**Picking a crystal by its lattice parameter a from crystals of the CsCl type that contain iridium**

Suppose we need a lattice parameter a of 2.993 Å, within 0.020 Å, and have 9 crystals of the CsCl type that contain iridium to choose from. Using PET-OMAD-S in UPET, we calculate the lattice parameter a of one candidate after another. Each candidate's mean atomic mass is already available:

| candidate | mean atomic mass (u) |
|---|---|
| IrMo | 144.1 |
| InIr | 153.5 |
| AuIr | 194.6 |
| GaIr | 131.0 |
| IrPb | 199.7 |
| CuIr | 127.9 |
| YIr | 140.6 |
| LuIr | 183.6 |
| ScIr | 118.6 |

For crystals of the CsCl type that contain iridium, earlier results suggest that the lattice parameter a is mostly larger when the mean atomic mass is higher. We let this guide the search.

We start with InIr. Its lattice parameter a comes out as 3.213 Å. That is too high, so the next crystal should have a lower mean atomic mass: CuIr, with 127.9 u. It gives 2.937 Å. From the last two results, a linear estimate gives a mean atomic mass of about 133.1 u. We take GaIr, the nearest remaining crystal at 131.0 u, and get 3.019 Å. The search ends here without a match. From the results so far and the search rule, the crystal we want should have a mean atomic mass between 127.9 u and 131.0 u, but none of the untried candidates falls in that range. The closest result was that of GaIr, at 3.019 Å.